## Density of CsI (rock salt) as a function of biaxial strain in the (001) plane

For CsI (rock salt), we look for the biaxial strain in the (001) plane that brings the density to 3.629 g/cm³, to within 0.020 g/cm³, using PBE+D3(BJ)+SOC calculations in SIESTA. The available settings are limited to -3, -1.5, 0, +1.5 and +3 %.

First up is 0 %, giving 3.787 g/cm³.

So far the result is too high, and stretching a crystal usually lowers its density. That points to +1.5 %, and the run there gives 3.684 g/cm³.

Using a straight line through the two latest runs, the estimate is about +2.3 %. The nearest setting available is +3 %. Result: 3.586 g/cm³.

The search ends without a match. The target of 3.629 g/cm³ falls between the results for the neighbouring settings +1.5 % and +3 %, and both miss the tolerance. +3 % comes closest with 3.586 g/cm³. Interpolating linearly puts the target at roughly +2.3 %.